**A search of crystals of space group C2/m for a given band gap**

Goal: a band gap of 2.60 eV, within 0.10 eV, among 15 crystals of space group C2/m. Candidates are run singly with BLYP in SIESTA 5.4.2. Earlier calculations provide the following formation energies for the candidates.

| candidate | formation energy (eV/atom) |
|---|---|
| CaV2O6 | -2.885 |
| ZrHfW2C4 | -0.567 |
| V2CdO6 | -2.331 |
| Li2AgH3 | -0.227 |
| Co3Pd | 0.082 |
| Sc4AlInN6 | -1.584 |
| Sc2C3N6 | -0.848 |
| IrRu3O8 | -1.291 |
| ZrTiW2C4 | -0.553 |
| Co3Cu | 0.104 |
| V2CuO6 | -2.113 |
| ZrAlW2C4 | -0.257 |
| Li2AgBr3 | -1.405 |
| ZrNbW2C4 | -0.424 |
| Li2AgCl3 | -1.627 |

In earlier results for crystals of space group C2/m, the formation energy and the band gap mostly move in opposite directions. A candidate with a higher formation energy is therefore expected to have a smaller band gap.

ZrHfW2C4 is calculated first and gives 0.00 eV. To raise the value, V2CdO6 (formation energy -2.331 eV/atom, so lower) is tried: 2.39 eV. The value is too low. CaV2O6, whose formation energy is lower at -2.885 eV/atom, gives 2.62 eV. That meets the target within the tolerance. This crystal is the one sought, and the search ends here.